Searching crystals that contain oxygen for a specified band gap

This search looks for a crystal with a band gap of 0.552 eV, within 0.100 eV, among 11 crystals that contain oxygen. Each candidate is calculated separately with PBE as implemented in FLEUR MaX-R8.1.

The table below gives the known mean atomic mass of every candidate.

```
candidate	structure	mean atomic mass (u)
NaLiNb2O4	P-3m1	34.97
WSO2	P4/mmm	61.97
YAgO2	P-6m2	57.19
GaIn3O6	R3	51.02
AlGaO3	R3c	28.94
CaTiO3	Amm2	27.19
MgTiO3	cubic perovskite	24.03
ScTaO4	Cmmm	48.32
LaZnSbO	P4/nmm	85.51
NbV2IrO8	C2/m	42.92
GaInBi2O6	R3	69.85
```

Earlier results for crystals that contain oxygen show that those with a higher mean atomic mass mostly have a smaller band gap. This guides the choice of candidates. AlGaO3 is calculated first. Its band gap is 3.630 eV. The result is too high. The next candidate therefore has a higher mean atomic mass: GaInBi2O6, at 69.85 u, which gives 1.712 eV. As the result lies above the target, LaZnSbO is chosen next for its higher mean atomic mass of 85.51 u. It yields 0.000 eV. The search ends without a match. Given the results so far and the rule that guided the search, the wanted crystal should have a mean atomic mass between 69.85 u and 85.51 u, yet none of the untried candidates falls in that interval. The closest result was that of LaZnSbO, at 0.000 eV.